Target: a c-axis lattice thermal conductivity at 300 K of 7.1 W/(m K) ± 0.1 W/(m K) for SrMg2Sb2 (P-3m1). The setting varied is biaxial strain in the (0001) plane, and each run is a PET-OMat-S+D3(BJ) calculation in UPET. The available settings are limited to -2, -1, 0, +1 and +2 %.

The first run, at -2 %, gives 7.5 W/(m K). The first run used a setting at one end of the available range, and its value was too high. Only settings on one side therefore remain, and the next is 0 %, which gives 6.7 W/(m K). Drawing a straight line through the last two results puts the target near -1.0 %. At -1 %, the nearest setting available, the value is 7.1 W/(m K). This is within the tolerance of the target, so the search ends here.